## Search over biaxial strain in the (001) plane for a given mean nearest-neighbour distance of MnFeNi3Pt3 (P-4m2)

For MnFeNi3Pt3 (P-4m2), we look for the biaxial strain in the (001) plane at which the mean nearest-neighbour distance equals 2.5830 Å within a tolerance of 0.0020 Å. The answer is found by running r2SCAN calculations in VASP 6.6.1 at several settings. Because runs are possible only at -3, -1.5, 0, +1.5 and +3 %, any setting outside this list lies beyond what the data set can address.

A first calculation at -3 % returns 2.5579 Å. The value so far was too low, and since stretching a crystal usually moves its atoms apart, the search moved to -1.5 %, which gave 2.5752 Å.

That step moved toward the target without reaching it. Going further in the same direction, the run at +1.5 % gives 2.5908 Å. A straight line through the last two runs reaches the target at about 0.0 %. The nearest available setting is 0 %, and the run there gives 2.5830 Å. As this lies within the tolerance of the target, the search ended at this point.